# Biaxial strain in the (001) plane and the mean nearest-neighbour distance of ZrTi3Si2Ge2 (Pm)

The aim is to find the biaxial strain in the (001) plane for which ZrTi3Si2Ge2 (Pm) has a mean nearest-neighbour distance of 2.5157 Å, to within 0.0010 Å. Calculations with r2SCAN, carried out in VASP, serve this purpose. For this purpose, computations are limited to the values -1.5, -1, -0.5 and 0 %.

The first run, at 0 %, gives 2.5392 Å. The result so far is too high. The relation that stretching a crystal usually moves its atoms apart determines the side on which the search continues, and the calculation at -1 % yields 2.5236 Å. Drawing a straight line through the two most recent runs gives an estimate of about -1.51 %. Of the available settings, -1.5 % lies nearest, and the run there gives 2.5161 Å. The value falls within the accepted tolerance, which brings the search to an end after three runs.